Search over biaxial strain in its plane for a target mean nearest-neighbour distance of GePbTeC (single layer)

The aim was to find the biaxial strain in its plane at which the mean nearest-neighbour distance of GePbTeC (single layer) reached 2.272 Å, within 0.002 Å. This was answered with PBEsol calculations in GPAW. No runs were possible between or beyond the listed settings, which were -2, -1, 0, +1 and +2 %.

The search began at -2 %, which gave 2.238 Å. The next setting, -1 %, was chosen on the side indicated by the fact that stretching a crystal usually moves its atoms apart, as the value so far was too low. It gave 2.247 Å. A straight line through the last two runs reached the target at about +1.8 %. The nearest setting available, +2 %, gave 2.273 Å. With this the target was reached within the tolerance. The search took three runs in total.